The question here is which biaxial strain in its plane brings the film height of ZrTiSn2S8 (single layer) to 2.83 Å, with a tolerance of 0.01 Å. The runs were done with PBEsol in GPAW 26.7.0. Keep in mind that runs can be done only at 0, +0.75, +1.5 and +3 %.

The first run, at 0 %, gives 2.94 Å.

An extreme setting was used first, and the result was too high. The remaining candidates all lie on one side of it. Next is +0.75 %, with a result of 2.91 Å.

A straight line through the two latest results hits the target at about +2.75 %. The closest setting is +3 %, with a result of 2.83 Å.

The result lies within the tolerance, and the search is done after three runs.